Search over thickness of a film with (10-10) faces for TaNb2N3 (R32). Target work function: 4.14 eV within 0.01 eV. Each run is a PBE calculation in the unnamed code. The available settings are 4.4, 5.9, 7.4 and 8.9 Å. No others can be run.

The first run is at 8.9 Å. It gives 4.17 eV. An extreme setting was used for the first run. The value it gave was too high. The search can only move one way from there. 5.9 Å came next. It gave 4.09 eV.

The target lies between the results at 5.9 Å and 8.9 Å. The next run is at 7.4 Å, between the two. It gives 4.14 eV. This is within the tolerance. The search ends here.